This section determines the pressure at which ScTaO4 (P-4m2) attains an effective hole mass of 1.114 mₑ, with a tolerance of 0.004 mₑ. All runs use LAK in VASP 6.6.1. The calculations start from structures relaxed with another method, LDA. Only the settings 0, 2.5, 5, 7.5 and 10 GPa can be computed.

At 0 GPa, the calculation yields 1.201 mₑ. The opening run sat at one end of the range of settings. Its value is too high. This leaves only the settings on one side. The search continues with 2.5 GPa, which yields 1.181 mₑ. A linear estimate from the last two runs puts the target near 10.9 GPa. We run at 10 GPa, the closest available setting, and obtain 1.116 mₑ. The result falls within the tolerance around the target. The search is complete after three runs.